What thickness of a film with (110) faces brings the minimum direct gap of ThSiO4 (I4_1/amd) to a target value

To find the thickness of a film with (110) faces at which the minimum direct gap of ThSiO4 (I4_1/amd) comes to 5.810 eV (within 0.030 eV), I ran HSE06 calculations in VASP. For the structures themselves, a prior relaxation with r2SCAN was used. Settings other than 5, 7.6, 10.1 and 12.6 Å could not be run, so only those values are covered.

Starting at 7.6 Å, the result is 5.672 eV. Since the value is too low and a single point gives no direction, I tried 5 Å next, which gives 5.347 eV. That step went the wrong way, so the next run is at 10.1 Å, on the other side. It gives 5.811 eV. Close enough: the result is within tolerance, and three runs were needed in total.

All runs in one place, in the order they were done:

| thickness (Å) | minimum direct gap (eV) |
|---|---|
| 7.6 | 5.672 |
| 5 | 5.347 |
| 10.1 | 5.811 |